# Crystals that contain cobalt screened by minimum optical phonon frequency

Goal: a minimum optical phonon frequency of 137 cm⁻¹, with a tolerance of 4 cm⁻¹. Candidates: 9 crystals that contain cobalt. Method: MACE-MPA-0 in MACE 0.3.16, one crystal per run. Candidates and their volume per atom, from earlier calculations:

```
candidate	volume per atom (Å³)
Co2NiPd (P2_1/m)	12.2
FeCoNi2 (P4mm)	11.2
V2MnCo (P4/mmm)	12.0
TaNb2Co8Mo (P-4m2)	12.6
Al4CoNi2Pt (P4/mmm)	12.5
Sc5CoSb3 (P6_3/mcm)	21.3
Fe4Co3 (R-3m)	11.7
CoNiB2 (P4/mmm)	7.7
MnFe2Co9 (P4/mmm)	11.3
```

Earlier results for crystals that contain cobalt show that a larger volume per atom mostly goes with a lower minimum optical phonon frequency. This guides the choice.

First up: Fe4Co3. Result: 38 cm⁻¹. Below target, so CoNiB2 is chosen for its smaller volume per atom of 7.7 Å³. It yields 139 cm⁻¹. That matches 137 cm⁻¹ within the tolerance, so this is the crystal.